To find which of 12 crystals that contain oxygen has a band gap of 3.85 eV, within 0.10 eV, we run r2SCAN+D3(BJ) calculations in GPAW 26.7.0 on one candidate at a time. The structures used here come from an earlier relaxation with PBE, a different method. For guidance we use the mean atomic mass, which is known for all candidates:

| candidate | structure | mean atomic mass (u) |
|---|---|---|
| Si2GeO6 | C222 | 25 |
| MgZnO2 | Pmc2_1 | 30 |
| MgZn2CdO4 | P3m1 | 41 |
| NaHO | P2_1/m | 13 |
| RbTlBi2O4 | C2 | 96 |
| KSbSO2 | P4mm | 45 |
| AlIn3O6 | Cm | 47 |
| BaPbO3 | Imma | 79 |
| AlInCu2O4 | P-3m1 | 42 |
| GeO2 | R32 | 35 |
| AgBiO2 | Pmc2_1 | 87 |
| AlGa2InO6 | R3 | 38 |

Among crystals that contain oxygen, a higher mean atomic mass mostly goes with a smaller band gap, according to earlier results. This helps us choose.

Starting with AlGa2InO6, we get a band gap of 3.04 eV.

This lies below the target. A crystal with a lower mean atomic mass comes next, namely Si2GeO6 (25 u), and the result is 5.19 eV.

Draw a straight line through the last two results: it reaches the target at a mean atomic mass of about 33 u. Among those left, GeO2 with 35 u is nearest. Its result is 3.80 eV.

This is the crystal we were looking for.